At which share of Al replaced by Ga does the volume per atom of AlP (zinc blende) reach 20.318 Å³, within 0.005 Å³? I answer this with PBE+D3(BJ) calculations in CP2K. The available settings are 0, 25, 50, 75 and 100 %, and I have no runs between them.

My first run is at 100 % and yields 20.376 Å³. At the extreme setting used first, the computed value is too high. The remaining settings lie on a single side, and 50 % is taken next. It gives 20.342 Å³. From a straight line through the last two points, the target should lie at about 15 %. The closest setting I can use is 25 %, and it gives 20.319 Å³. That is close enough to the target of 20.318 Å³, and the search ends here.

The following table gives every run from the steps above, listed in the order I ran them.

```
share replaced (%)	volume per atom (Å³)
100	20.376
50	20.342
25	20.319
```